We look for a mean nearest-neighbour distance of 2.36 Å, within 0.03 Å, among 14 crystals of space group P4/mmm that contain fluorine. The mean nearest-neighbour distance is calculated with PET-MAD-S 1.6 in UPET, one candidate at a time.

The mean atomic mass is already known for every candidate. Here it is:

```
candidate  mean atomic mass (u)
GaH2F                     22.68
CuGePF                    46.54
BaMgF4                    39.60
TaNbS2F4                  51.75
LaH2F                     39.98
Li2ClF                    17.08
TaO2F                     57.99
Rb2CaZnF6                 39.04
BiClF2                    70.61
SrPbF4                    61.80
Cs2BrF                    91.18
CsAgF2                    69.69
CaPbF4                    53.88
CsNaF2                    48.47
```

Earlier results for crystals of space group P4/mmm that contain fluorine link the two properties: a higher mean atomic mass mostly comes with a larger mean nearest-neighbour distance. This holds for crystals of space group P4/mmm that contain fluorine, and we use it to guide the choice. First candidate: SrPbF4. Its mean nearest-neighbour distance is 2.53 Å. The result is too high. We move to a lower mean atomic mass and take CaPbF4 (53.88 u). It gives 2.43 Å. Using a straight line through the last two results, we aim for a mean atomic mass near 48.34 u. The best match left is CsNaF2, at 48.47 u. It gives 2.79 Å. The result for CsNaF2 moved away from the target. That goes against the rule of thumb. So the mean atomic mass is not all that counts. The search goes on. We are above the target. So we look for a lower mean atomic mass. GaH2F, at 22.68 u, gives 1.76 Å. From the last two results, a straight line points to a mean atomic mass of roughly 37.70 u. We take Rb2CaZnF6, with 39.04 u, as the closest. It gives 2.25 Å. The linear estimate from the last two results is a mean atomic mass of about 42.71 u. LaH2F, at 39.98 u, is the nearest one left. Its result is 2.34 Å. The search is over after six runs: this crystal is the one we were looking for.